Candidates from crystals of space group P4/m for a required transverse speed of sound

Using MACE-MPA-0 in MACE, calculate the transverse speed of sound of 14 crystals of space group P4/m one by one until one comes to 4.218 km/s within 0.080 km/s. The table gives the mean atomic mass of every candidate, already known before the search.

| candidate | mean atomic mass (u) |
|---|---|
| Li2TaSbO6 | 41.3 |
| Sr2NbSnO6 | 48.3 |
| Sr2ZrSnO6 | 48.1 |
| Sr2ZrNbO6 | 45.5 |
| LaNdB4C4 | 37.4 |
| HfGe2SnO6 | 53.8 |
| Na2TaNbO6 | 41.6 |
| Sr2ZrHfO6 | 54.1 |
| HfCd2SnO6 | 61.8 |
| Li2TaAsO6 | 36.6 |
| Fe5CuRh4 | 75.4 |
| Li2VBiO6 | 37.0 |
| Fe5Rh4Ir | 88.3 |
| VCrNi8 | 57.2 |

For crystals of space group P4/m, a higher mean atomic mass has mostly gone with a lower transverse speed of sound in earlier results. This guides the choice here.

Started with Sr2ZrHfO6. Its transverse speed of sound comes out at 3.826 km/s. Result below target. Next candidate Sr2ZrNbO6, whose mean atomic mass of 45.5 u is lower. It gives 3.730 km/s. The result for Sr2ZrNbO6 moved away from the target, against the rule of thumb, so mean atomic mass is not all that counts. Carrying on. Result below target. Next candidate Li2TaAsO6, whose mean atomic mass of 36.6 u is lower. It gives 4.334 km/s. From a linear estimate the target should lie at a mean atomic mass of about 38.3 u. The nearest candidate still untried is LaNdB4C4, at 37.4 u, which gives 4.266 km/s. This is the crystal sought (target 4.218 km/s). Search stopped after four runs.